Calculations with PBE in CP2K are used to find the strain along [100] under uniaxial stress that brings the density of HfMoO5 (Pm) to 6.13 g/cm³ within 0.01 g/cm³. Only the following settings can be evaluated: -3, -1.5, 0, +1.5 and +3 %.

At 0 %, the initial run gives 6.04 g/cm³.

With the result too low, the next setting is chosen on the side indicated by physics: stretching a crystal usually lowers its density. The run at -3 % returns 6.13 g/cm³. This meets the tolerance, and the search is complete after two runs.